Calculations with LAK in VASP 6.6.1 search 9 crystals of space group P3m1 for a Fermi velocity of 2.8 ×10⁵ m/s, within 0.1 ×10⁵ m/s. One candidate is calculated at a time. All structures were first relaxed with r2SCAN. The values were then calculated on these structures.

The table lists the candidates with their known mean atomic mass.

| candidate | mean atomic mass (u) |
|---|---|
| CoRuMo2 | 88.0 |
| AlAuO2 | 64.0 |
| AlCuO2 | 30.6 |
| TiGeSnC | 62.8 |
| FeNiPt2 | 126.2 |
| HfGeSnC | 95.5 |
| CoPtMo2 | 111.5 |
| TaAlCN | 58.5 |
| NiPt2Rh | 137.9 |

Earlier results for crystals of space group P3m1 show that those with a higher mean atomic mass mostly have a higher Fermi velocity. This trend guided the choice of candidates.

The first calculation, for NiPt2Rh, gives 4.5 ×10⁵ m/s. The value is too high. The search moves to a lower mean atomic mass. CoRuMo2, with 88.0 u, gives 4.1 ×10⁵ m/s. The result is above the target. So the next candidate has a lower mean atomic mass: TaAlCN, at 58.5 u. It gives 2.8 ×10⁵ m/s. This crystal is therefore the one sought.